The task is to find, among 14 crystals that contain tungsten, one whose formation energy is -0.408 eV/atom within 0.060 eV/atom. Candidates are calculated one by one with r2SCAN, using GPAW. As a guide, the known mean atomic mass of each candidate is collected in the table that follows.

| candidate | structure | mean atomic mass (u) |
|---|---|---|
| HfW3Si5 | Cm | 96.7 |
| AlIn5WO12 | P1 | 51.4 |
| WSiGe | C2/m | 94.9 |
| WTeO6 | P6/mmm | 50.9 |
| NbVW2Si5 | Cm | 72.4 |
| TiWSi4 | Cmme | 57.3 |
| HfTaWC3 | I4mm | 96.6 |
| WMo7N8 | Cm | 60.5 |
| WMo3N4 | P-3m1 | 66.0 |
| WMo2 | CdI2 type | 125.2 |
| Pt2W3Si4 | C2/m | 117.1 |
| Al3W | I4/mmm | 66.2 |
| Ta3W3C5 | Cm | 104.9 |
| WSiGe | Fdd2 | 94.9 |

Previous results for crystals that contain tungsten indicate that a higher mean atomic mass mostly comes with a higher formation energy. Candidates are chosen with this in mind.

1. The search starts with Ta3W3C5. Its formation energy is -0.309 eV/atom.
2. With the last value too high, HfW3Si5 is taken next, as its mean atomic mass (96.7 u) is lower. The calculation yields -0.199 eV/atom.
3. The result for HfW3Si5 moved away from the target, against the rule of thumb, so the mean atomic mass is evidently not all that counts. The search therefore continues. Being too high, the value points to a lower mean atomic mass. Accordingly, WSiGe (C2/m) (94.9 u) is calculated next, giving -0.083 eV/atom.
4. Against expectation, the calculation for WSiGe (C2/m) leads away from the target. Since the mean atomic mass does not account for everything, more candidates have to be tried. Being too high, the value points to a lower mean atomic mass. Accordingly, NbVW2Si5 (72.4 u) is calculated next, giving -0.243 eV/atom.
5. The result lies above the target. The next candidate therefore has a lower mean atomic mass, namely WMo3N4 at 66.0 u, and gives -0.424 eV/atom.

Thus WMo3N4 is the crystal sought, with a value of -0.424 eV/atom, found after five runs.